# YNi (Pnma): setting the lattice parameter a by changing the pressure

The target is a lattice parameter a of 6.8093 Å for YNi (Pnma), with a tolerance of 0.0200 Å. The pressure is varied, and each setting is calculated with PBEsol in Quantum ESPRESSO. Only the values 0, 2.5, 5 and 10 GPa can be sampled in the calculations.

A first run at 0 GPa yields 7.0303 Å.

The last value was too high. It is known that pressure usually shortens the lattice parameters. This points to 5 GPa as the next setting. The run gave 6.8099 Å. This result lies close enough to the target of 6.8093 Å. The search stops after two runs.